We want the strain along [1-100] under uniaxial stress that brings the density of Sc5Al3N8 (R-3m) to 4.322 g/cm³, with a tolerance of 0.007 g/cm³. To find it, we run calculations with r2SCAN in VASP at several settings. Keep in mind that results can be obtained for -4.5, -3, -1.5 and 0 % only, so those are the settings we can check.

As a starting point we take 0 %, which gives 4.228 g/cm³. So far the result is too low. Here it helps that stretching a crystal usually lowers its density. Following that, we move to -1.5 %, which gives 4.265 g/cm³.

From the last two results, a straight line suggests about -3.8 %. So we try -4.5 %, the nearest available setting. The result is 4.337 g/cm³. The target lies between the results at -4.5 % and -1.5 %, so we try -3 %, which lies between them. It gives 4.301 g/cm³. The search ends without a match. The target of 4.322 g/cm³ falls between -4.5 % and -3 %, two neighbouring settings, and neither is close enough. The better of them is -4.5 %, at 4.337 g/cm³. A straight line between their results crosses the target at about -3.9 %.